Among 13 crystals that contain tantalum, we look for an elastic constant C33 of 174.75 GPa, allowing a tolerance of 20.00 GPa. The elastic constant C33 is computed with PET-OMAD-S in UPET 0.3.1, one candidate at a time.

The volume per atom of each candidate is known from earlier calculations and is listed in the following table.

```
candidate  structure  volume per atom (Å³)
TaNbVC2          R3m                  11.7
YTaS2           R-3m                  17.5
TaVCN           P31m                   9.8
Hf2TaC3       I4/mmm                  11.7
Rb3TaO8        I-42m                  16.5
CaMg14Ta       P-6m2                  22.4
HfTaC2        P4/nmm                  11.5
ZrTaC2        P4/mmm                  11.7
TaNb4N5         R-3m                  10.5
HfTaWN3         P3m1                  10.6
Ta2NbC3        P-3m1                  11.0
Ta3NbV2N6       P321                  10.6
TaNbV2O10         P4                  13.2
```

Earlier results for crystals that contain tantalum show a tendency for the elastic constant C33 to be lower when the volume per atom is larger. This is used to guide the selection. We start with HfTaC2, which gives 613.40 GPa. The value exceeds the target, so we turn to a larger volume per atom and calculate YTaS2 (17.5 Å³), which yields 162.88 GPa. No further crystals need to be examined, since this one meets the target within the tolerance.